The biaxial strain in the (010) plane at which Ge2N2O (Cmc2_1) reaches a target mean nearest-neighbour distance

We look for the biaxial strain in the (010) plane at which the mean nearest-neighbour distance of Ge2N2O (Cmc2_1) reaches 1.801 Å within 0.001 Å, and answer this with PET-OMat-S calculations in UPET 0.3.1. Only the settings -3, -2, -1 and 0 % are open to calculation.

The search begins at −2 %, where the result is 1.796 Å. So far the result is too low, and stretching a crystal usually moves its atoms apart. The search therefore continues with −1 % and obtains 1.800 Å. The value falls within the tolerance, and the search concludes here.